This section follows a search for the share of Hf replaced by Zr that gives HfSi2 (Cmcm) a Poisson's ratio of 0.1960, within 0.0004, the Poisson's ratio being calculated with r2SCAN in the unnamed plane-wave code. The search is confined to the settings 0, 25, 50, 75 and 100 %, since these are the only ones at which a run can be made.

The search opens with a run at 100 %, which gives 0.1948.

The search began at an end of the available settings, where the result proved too low. With every remaining option on the opposite side, the natural next step was 75 %, and it produced 0.1967.

Between 75 % and 100 % there is no further setting to try, and neither of them brings the result within the tolerance of the target. The closest approach is that of 75 %, which gives 0.1967. If the result varied linearly between the two, it would reach 0.1960 at about 84 %.